The transverse speed of sound of crystals of space group Fmmm: looking for a match

Here we ask which of 11 crystals of space group Fmmm comes within 0.040 km/s of a transverse speed of sound of 3.379 km/s. Calculations with EAM in LAMMPS are run for one candidate after another. From earlier calculations, we already know the volume per atom of each candidate. The table below lists these values.

<table>
<tr><th>candidate</th><th>volume per atom (Å³)</th></tr>
<tr><td>Ta2WMo2</td><td>16.6</td></tr>
<tr><td>TiW6</td><td>16.1</td></tr>
<tr><td>TaW6</td><td>16.1</td></tr>
<tr><td>TiMo4</td><td>16.0</td></tr>
<tr><td>W4Mo3</td><td>15.8</td></tr>
<tr><td>AgW2</td><td>16.8</td></tr>
<tr><td>TaW4</td><td>16.2</td></tr>
<tr><td>Ta2Mo</td><td>17.1</td></tr>
<tr><td>Fe5Co2</td><td>11.5</td></tr>
<tr><td>Fe4Ni</td><td>11.5</td></tr>
<tr><td>TiMo6</td><td>15.9</td></tr>
</table>

Earlier results for crystals of space group Fmmm show that those with a larger volume per atom mostly have a lower transverse speed of sound. We use this to guide the choice among the candidates. The search opens with TiMo4, whose calculated transverse speed of sound is 3.323 km/s. The result is below the target. We therefore move to a smaller volume per atom and try TiMo6 (15.9 Å³), which gives 3.361 km/s. This is the crystal we were looking for.